Among 10 crystals of space group F-43m, one is sought whose Fermi velocity lies within 0.300 ×10⁵ m/s of 3.693 ×10⁵ m/s. Candidates are calculated one after the other, using TPSS in VASP 6.6.1.

The table below gives the known mean atomic mass of every candidate.

```
candidate  mean atomic mass (u)
TiIrWMo                  129.97
ZrTiIrMo                 106.82
TiVIrMo                   96.74
LiGaInPt                  96.64
TiTaIrMo                 129.25
LiGaAuPt                 117.18
Li2AuSn                   82.39
LiGaAgPt                  94.90
MgGaAgPt                  99.24
LiGaCdPt                  96.04
```

Earlier results for crystals of space group F-43m show that a higher mean atomic mass mostly goes with a lower Fermi velocity. This guides the choice of candidates.

1. The search starts with Li2AuSn. The result is 10.606 ×10⁵ m/s.
2. Too high. LiGaAuPt is chosen next for its higher mean atomic mass of 117.18 u. The result is 10.104 ×10⁵ m/s.
3. Above the target. The search turns to TiIrWMo, whose mean atomic mass is 129.97 u, a higher value. Its result is 3.557 ×10⁵ m/s.

The search ends with this crystal, after three runs. Its result is within the tolerance.